### Target Fermi velocity among crystals of space group P-3m1 that contain tantalum

The search covers 10 crystals of space group P-3m1 that contain tantalum. Fermi velocity is calculated successively with PBEsol in VASP 6.6.1 until a value within 0.08 ×10⁵ m/s of 3.07 ×10⁵ m/s is found.

Table: volume per atom per candidate, from earlier calculations.

| candidate | volume per atom (Å³) |
|---|---|
| TaAl | 16.94 |
| ZrTaN2 | 11.38 |
| HfTa | 19.60 |
| ZrTa | 19.87 |
| TiTaN2 | 10.16 |
| TiTa | 17.37 |
| TiTa2 | 17.26 |
| Ta2Nb | 17.61 |
| TaMoN2 | 10.21 |
| TaV | 15.84 |

In earlier results for crystals of space group P-3m1 that contain tantalum, volume per atom and Fermi velocity mostly move in opposite directions: a larger volume per atom means a lower Fermi velocity. This informs which candidate is tried. The first candidate is Ta2Nb. Its Fermi velocity is 3.93 ×10⁵ m/s. The result exceeds the target. The next choice, ZrTa, has a larger volume per atom of 19.87 Å³ and gives 2.95 ×10⁵ m/s. Fitting a straight line to the last two points gives a volume per atom of about 19.59 Å³. HfTa, at 19.60 Å³, is the nearest match left. It yields 3.07 ×10⁵ m/s. The crystal sought has been found, after three runs.